The question is which thickness of a film with (11-20) faces brings the ionisation energy of CdTe (wurtzite) to 5.94 eV, within 0.01 eV. Calculations with HSE06@PBE in GPAW answer it. Before these calculations, each structure was relaxed with PBE. The set of possible settings is limited to 4.7, 7, 9.3 and 11.6 Å.

Run one is at 11.6 Å. It gives 5.80 eV. The first setting lay at the edge of the range. The resulting value was too low. The search could only continue in one direction. It continued with 7 Å. The value there is 5.93 eV. This matches the target within the tolerance. The search ends here.